# Share of Cd replaced by Zn required for a given mean nearest-neighbour distance of CdCuAg (Imma)

This section determines the share of Cd replaced by Zn required for CdCuAg (Imma) to reach a mean nearest-neighbour distance of 2.5734 Å within 0.0050 Å. All runs were performed in UPET at the PET-OMAD-S level. Runs can be carried out at 0, 25, 50, 75 and 100 % and at no other settings.

An initial calculation at 0 % resulted in 2.6627 Å.

A value that was too high was obtained with the first run, which used an extreme setting. Settings on one side only are left to be tried. 25 % was run next and yielded 2.6237 Å.

From a straight line through the last two points, the target is expected at approximately 57 %, so the nearest available setting, 50 %, was used next, giving 2.5968 Å.

A straight line through the last two runs reaches the target at about 72 %. The nearest available setting, 75 %, gave 2.5702 Å.

The required value of 2.5734 Å is reproduced within the tolerance. No further settings were tried.

All runs described above are listed in the following table in the order in which they were carried out.

| share replaced (%) | mean nearest-neighbour distance (Å) |
|---|---|
| 0 | 2.6627 |
| 25 | 2.6237 |
| 50 | 2.5968 |
| 75 | 2.5702 |